We look for the biaxial strain in the (001) plane at which MgAuSb (half-Heusler) has a density of 8.57 g/cm³, within 0.01 g/cm³. The runs use PBEsol in VASP. The available settings are -2, -1, 0, +1 and +2 %. No other settings can be run.

First run: −1 %, giving 8.55 g/cm³. The value so far is too low. Since stretching a crystal usually lowers its density, the next setting is −2 %. It gives 8.61 g/cm³. The search ends without a match. The target of 8.57 g/cm³ falls between the results for −2 % and −1 %, but both miss the tolerance. −1 % comes closest, at 8.55 g/cm³. Linear interpolation gives about −1.3 % for the target.